Among 8 crystals with the rock-salt structure, one is sought whose density equals 8.2 g/cm³ to within 0.1 g/cm³. Candidates are calculated in turn with r2SCAN+rVV10, using the unnamed plane-wave code. As a guide, the table below gives the mean atomic mass, which is known for every candidate:

| candidate | mean atomic mass (u) |
|---|---|
| GaSb | 96 |
| GaN | 42 |
| PbTe | 167 |
| PbS | 120 |
| GaBi | 139 |
| GaAs | 72 |
| GaP | 50 |
| SnTe | 123 |

Earlier results for crystals with the rock-salt structure show that those with a higher mean atomic mass mostly have a higher density. This guides the choice of candidates. The first candidate is GaP, for which the density comes out as 5.0 g/cm³. A higher mean atomic mass is called for, as the last value was too low. For PbTe, with a mean atomic mass of 167 u, the calculation gives 8.1 g/cm³. Since this result is within the tolerance, the crystal in question is the one looked for.